For TaAs (I4_1md), the share of As replaced by P is varied until the density is within 0.060 g/cm³ of 11.156 g/cm³. All runs use PET-OMat-S in UPET. No runs are provided outside the set 0, 25, 50, 75 and 100 %.

Starting value: 12.048 g/cm³ at 0 %. The search started at an end of the setting range. That run gave a value above the target, so the remaining candidates all lie on one side of it. 50 % is next and gives 11.596 g/cm³. Fitting a straight line to the last two results puts the target near 99 %. The run at 100 %, the closest available setting, gives 11.045 g/cm³. The target lies between the results at 50 % and 100 %. The next run, at 75 %, gives 11.336 g/cm³. Between 75 % and 100 %, which are neighbours in the set of settings, the result crosses 11.156 g/cm³ without coming within the tolerance. Closest: 100 %, 11.045 g/cm³. Estimated position of 11.156 g/cm³ by linear interpolation: about 90 %.

The runs described above are listed below in the order in which they were made.

| share replaced (%) | density (g/cm³) |
|---|---|
| 0 | 12.048 |
| 50 | 11.596 |
| 100 | 11.045 |
| 75 | 11.336 |